## Finding a crystal with a wanted minimum optical phonon frequency among crystals of the Cu3Au type

Among 12 crystals of the Cu3Au type, we want one with a minimum optical phonon frequency of 184.03 cm⁻¹, accepting a deviation of up to 4.00 cm⁻¹. The candidates are run one by one with LDA in the unnamed code. Below are the values of mean nearest-neighbour distance for all candidates, as obtained in earlier calculations.

```
candidate	mean nearest-neighbour distance (Å)
ThRh3	2.86
GaPt3	2.73
NbPt3	2.78
GaCu3	2.54
ThPt3	2.94
GaAg3	2.82
AlPt3	2.72
Ni3Cu	2.44
TaPt3	2.78
TiPt3	2.74
FePt3	2.71
CrPt3	2.71
```

A useful guide comes from earlier results for crystals of the Cu3Au type: where the mean nearest-neighbour distance is larger, the minimum optical phonon frequency is mostly lower. For the first candidate, ThPt3, the result is 98.49 cm⁻¹. The result is below the target, which points to a crystal with a smaller mean nearest-neighbour distance. Next is FePt3 (2.71 Å), giving 114.03 cm⁻¹. This falls short of the target. A candidate with a smaller mean nearest-neighbour distance is needed, and Ni3Cu, with a mean nearest-neighbour distance of 2.44 Å, gives 214.19 cm⁻¹. A straight line through the last two results puts the target at a mean nearest-neighbour distance of about 2.52 Å. Of the remaining candidates, GaCu3 (2.54 Å) comes nearest, and it gives 161.20 cm⁻¹. The search has ended without a match. Taken together, the results so far and the rule that guided the search place the wanted crystal at mean nearest-neighbour distance between 2.44 Å and 2.54 Å, but none of the untried candidates falls in that range. The nearest result came from GaCu3, at 161.20 cm⁻¹.